**Which pressure gives BaZrAl2O6 (R32) the wanted lattice parameter c**

PBE calculations in Quantum ESPRESSO 7.5 are used to find at which pressure the lattice parameter c of BaZrAl2O6 (R32) equals 13.1141 Å, within 0.0100 Å. Calculations can be carried out only at the following settings: 0, 2, 4 and 6 GPa.

Starting at 0 GPa, the result is 13.3197 Å. Because pressure usually shortens the lattice parameters, a value that is too high indicates which side to search next. The choice is 2 GPa, giving 13.2472 Å.

Drawing a straight line through the last two results points to about 5.7 GPa. At 6 GPa, the nearest setting available, the result is 13.1179 Å. That result lies within the tolerance, so the search stops here after three runs.